The question is at which shear strain between [110] and [001] the band gap of Cu2ZnSnSe4 (I-4) reaches 1.40 eV, within 0.01 eV. Calculations with HISS in the unnamed plane-wave code provide the answer. Calculations are available only at 0, +1.5, +3 and +4.5 %, so the search is confined to these settings.

A first run at 0 % produces 1.42 eV.
With the first run placed at one end of the range of settings and its result too high, the remaining candidates all lay on one side, and the following run, at +1.5 %, gave 1.40 eV.
This is close enough to the target of 1.40 eV, and the search ended after two runs.